# Dependence of the transverse strain of SrLi4 (P6_3/mmc) on strain along [0001] under uniaxial stress

For SrLi4 (P6_3/mmc), the strain along [0001] under uniaxial stress is sought that gives a transverse strain of 0.654 % to within 0.060 %. Each setting is evaluated with PET-OMat-S in UPET. Runs can be carried out at -2.4, -1.2, +1.2 and +2.4 %, and at no other settings.

The search begins at +2.4 %, where the result is −0.586 %. As the result is too low and a crystal that is stretched in one direction usually shrinks across it, the search moves to +1.2 %. That run gives −0.300 %. From a straight line through the latest two points, the target is expected at about −2.8 %. The next run therefore uses −2.4 %, the closest available setting, and yields 0.620 %. Since the target of 0.654 % is met within the tolerance, the search stops here.

All calculations made in the course of the search appear in the following table, in chronological order.

| strain (%) | transverse strain (%) |
|---|---|
| 2.4 | −0.586 |
| 1.2 | −0.300 |
| −2.4 | 0.620 |